**Finding the biaxial strain in the (001) plane that sets the minimum direct gap of WSeS (Cm)**

Here the biaxial strain in the (001) plane is varied until the minimum direct gap of WSeS (Cm) lies within 0.04 eV of 1.49 eV. Every run uses PBE+D3(BJ) and the program VASP 6.6.1. It should be borne in mind that the computations are limited to -2, -1, 0, +1 and +2 %.

The opening run is made at +1 %, and it returns 1.04 eV. Too low so far. To learn which way the value moves, we add a run at −1 %, which yields 1.49 eV. This meets the target of 1.49 eV within the tolerance, and the search ends after two runs.